Runs with PBEsol in VASP 6.6.1 search for the pressure that brings the change in volume per atom of AlGaIn2O6 (R3) to -1.78 %, within 0.20 %. At 3, 6, 9 and 12 GPa a run is possible, and at no other setting.

Run one: 6 GPa, giving -3.19 %. That is too low. One run cannot show which way to go, so a second one follows at 3 GPa. It gives -1.65 %. This lies within the tolerance. Done in two runs. For exactly -1.78 %, interpolation between runs gives about 3.25 GPa.